### Finding the biaxial strain in the (110) plane that gives KI (CsCl type) a chosen minimum direct gap

We want to find the biaxial strain in the (110) plane at which the minimum direct gap of KI (CsCl type) reaches 3.552 eV, within 0.009 eV. To answer this, we run PBEsol calculations in VASP. The settings open to us are limited to 0, +0.8, +1.6 and +2.4 %, so only these can be considered.

The first run, at +0.8 %, gives 3.616 eV.

This is too high, and a single run does not tell us which way to go, so we make a second run at +1.6 %. It gives 3.556 eV.

This value is close enough to the target, so the search is finished.